### Screening crystals that contain gallium for a target Young's modulus

Target: a Young's modulus of 140 GPa, within 2 GPa, among 8 crystals that contain gallium. Candidates are calculated sequentially with HSEsol in the unnamed plane-wave code. The candidates and their mean nearest-neighbour distance, as found in earlier calculations, are as follows.

```
candidate     structure  mean nearest-neighbour distance (Å)
ZnGaCuS3             Cm                                2.266
Ga2Cu2Se3S           C2                                2.325
Ga2Cu2SeS3           C2                                2.294
HfZn3Al2Ga         C2/m                                2.749
GaCuSeS              Cc                                2.307
HfZn3AlGa2         C2/m                                2.740
HfZn3Ga3           R-3m                                2.743
ZnGa2CdCu2S6         P1                                2.284
```

In earlier results for crystals that contain gallium, crystals whose mean nearest-neighbour distance is larger mostly have a Young's modulus that is higher as well. This trend steers the search. For the first candidate, ZnGa2CdCu2S6, the result is 87 GPa. The last result is short of the target, so the search moves to HfZn3Al2Ga, which has a larger mean nearest-neighbour distance (2.749 Å). It returns 143 GPa. Linear estimate for the mean nearest-neighbour distance at the target: about 2.724 Å. Nearest remaining candidate: HfZn3AlGa2, at 2.740 Å, giving 141 GPa. The value is close enough to 140 GPa, so this is the crystal required.